### Debye temperature across crystals that contain lithium: locating a match

Task: among 8 crystals that contain lithium, find one with a Debye temperature of 328 K, within 5 K. The Debye temperature is calculated one candidate at a time with PBEsol in GPAW.

Candidates and their volume per atom, from earlier calculations:

| candidate | structure | volume per atom (Å³) |
|---|---|---|
| Li6SbAs | P4/mmm | 15.778 |
| Li2Ga2TeSe3 | Fmm2 | 24.386 |
| SrLiAs | P-6m2 | 23.676 |
| Li2HgI4 | P-42m | 35.629 |
| Li3Pd | I4/mmm | 14.466 |
| NaLiSe | P4/nmm | 21.678 |
| Li5Zr2 | R-3m | 19.318 |
| Li2Ag2TeSe | P4mm | 19.708 |

For crystals that contain lithium, a larger volume per atom has mostly come with a lower Debye temperature in earlier results, and the choice uses this.

First up: Li2HgI4. Result: 102 K.

Too low. A crystal with a smaller volume per atom comes next: Li5Zr2, at 19.318 Å³. It gives 275 K.

Below target, so Li6SbAs is chosen for its smaller volume per atom of 15.778 Å³. It yields 407 K.

No match was found. Given the rule that guided the search and the values found so far, the volume per atom of the wanted crystal should fall between 15.778 Å³ and 19.318 Å³. Every untried candidate lies outside that range. The nearest value came from Li5Zr2, at 275 K.